**Maximum gap near the Fermi level of point defects in crystals that contain strontium: search for a target value**

To find which of 10 point defects in crystals that contain strontium has a maximum gap near the Fermi level of 1.36 eV within 0.09 eV, candidates are calculated singly with PBEsol in GPAW. Earlier calculations provide the change in volume per atom of all candidates. They are listed here.

```
candidate    crystal structure                      defect  change in volume (%)
SrLi4Se2Br2             P4/mmm  Te-doped, cell of 36 atoms                   2.2
Sr3AlO4F                I4/mcm  Cd-doped, cell of 36 atoms                   3.2
Sr4Se3S                   R-3m   P-doped, cell of 32 atoms                   0.6
SrAgSF                  P4/nmm  Bi-doped, cell of 32 atoms                   0.3
BaSrScTaO6               F-43m  Pb-doped, cell of 40 atoms                   3.2
Sr3P4                     Fdd2  Se-doped, cell of 28 atoms                   1.1
SrGa2As2                  P2/m                    6.25% Zn                  −0.3
SrLi4Se2I2              P4/mmm  Te-doped, cell of 36 atoms                  −0.2
BaSrTi2O6                 Amm2                     16.7% F                   1.9
Sr3Ge2As4               P2_1/c   P-doped, cell of 36 atoms                  −0.5
```

Earlier results for point defects in crystals that contain strontium show that those with a larger change in volume per atom mostly have a larger maximum gap near the Fermi level. This trend guided the choice of candidates.

For Pb-doped BaSrScTaO6, the first candidate, the maximum gap near the Fermi level comes out as 1.58 eV.

This is too high, so a crystal with a smaller change in volume per atom is next: Te-doped SrLi4Se2Br2, at 2.2 %. It gives 2.50 eV.

Te-doped SrLi4Se2Br2 goes against the rule of thumb and moves away from the target. Other factors than the change in volume per atom play a part, and the search goes on. Since the value is above the target, P-doped Sr4Se3S is chosen for its smaller change in volume per atom of 0.6 %. Its result is 1.55 eV.

A straight line through the last two results puts the target at a change in volume per atom of about 0.3 %. Bi-doped SrAgSF comes nearest among those left, at 0.3 %, and gives 1.41 eV.

This is the crystal that was looked for, and the search ends.